We look for a crystal with a band gap of 1.558 eV, within 0.070 eV, among 10 crystals that contain indium. Each candidate is calculated separately with rSCAN, using VASP 6.6.1. Previous calculations supply the volume per atom of all candidates, as shown in the table below.

| candidate | volume per atom (Å³) |
|---|---|
| YIn (CsCl type) | 26.4 |
| InAlSb2 (R3m) | 32.3 |
| LiInAg2 (Heusler) | 17.8 |
| GaIn2 (P-62m) | 23.8 |
| GaIn2Sb2As (P3m1) | 30.9 |
| Al3InAs4 (R3m) | 24.2 |
| ScAlIn2N4 (Cmmm) | 11.3 |
| AlIn2P3 (I-4m2) | 23.8 |
| ScInO3 (C2/m) | 12.7 |
| YScInN3 (P3m1) | 12.9 |

Among crystals that contain indium, a larger volume per atom has mostly gone together with a smaller band gap in earlier results, and the search uses this as a guide. The first candidate is YIn, and its band gap comes out as 0.000 eV. Since the last result is too low, LiInAg2 is chosen next for its smaller volume per atom of 17.8 Å³. The calculation gives 0.000 eV. The result lies below the target, so the next choice is ScAlIn2N4, with a smaller volume per atom of 11.3 Å³. This gives 1.561 eV. That value is close enough to the target of 1.558 eV, so this crystal is the one sought.